The minimum direct gap of MgO (rock salt) depends on the thickness of a film with (110) faces. We seek the setting that gives 2.16 eV, within 0.01 eV, using calculations with PBEsol in Quantum ESPRESSO. The admissible settings for a run are 6, 8.9, 11.9 and 14.9 Å. No other values can be treated.

Starting at 8.9 Å, we obtain 2.09 eV. The result lies below the target. To learn in which direction to move, we make a second run at 6 Å and obtain 2.02 eV. Since the last step went the wrong way, we reverse direction and try 14.9 Å. This gives 2.19 eV. The target lies between the results at 8.9 Å and 14.9 Å. We therefore try 11.9 Å, which lies between them, and obtain 2.16 eV. This agrees with the target within the tolerance, and the search concludes.